**The band gap across crystals that contain oxygen and the search for a target value**

We ask which of 12 crystals that contain oxygen has a band gap of 3.6 eV, within 0.2 eV, and calculate the band gap one candidate at a time with GLLB-SC in GPAW 26.7.0. We take the crystal structures as relaxed with PBE and do not relax them again. We start from the mean atomic mass, which the table gives for each candidate.

| candidate | mean atomic mass (u) |
|---|---|
| ZrSnO4 (I4_1/amd) | 45.7 |
| Zr3HfO8 (I-42m) | 48.3 |
| BaTi2PbO6 (P4/mmm) | 53.6 |
| Ba2HfTiO6 (Pmm2) | 59.7 |
| BaNa2MgPNO8 (P3) | 27.2 |
| MgTiO3 (I4/mcm) | 24.0 |
| ZrSiO4 (C2) | 30.6 |
| Ta3VO10 (Pm) | 53.8 |
| Bi2O3 (P-3m1) | 93.2 |
| Ta2O5 (I4/mmm) | 63.1 |
| Mg2SiO4 (spinel) | 20.1 |
| Li4TiO4 (Cmcm) | 15.5 |

The choice follows a trend in earlier results for crystals that contain oxygen: a higher mean atomic mass usually comes with a smaller band gap. The search starts with Ta3VO10 and yields 2.8 eV. Since the value lies below the target, we choose a lower mean atomic mass and calculate ZrSnO4 (45.7 u), which gives 5.0 eV. A linear estimate from the last two results suggests a mean atomic mass of about 50.9 u. Among those left, Zr3HfO8 is closest with 48.3 u. Its result is 7.3 eV. The rule of thumb fails for Zr3HfO8, whose result moves away from the target, showing that the mean atomic mass does not settle everything. The search proceeds. Since the value lies above the target, we choose a higher mean atomic mass and calculate BaTi2PbO6 (53.6 u), which gives 3.5 eV. With this result the search finds its crystal and stops after four runs.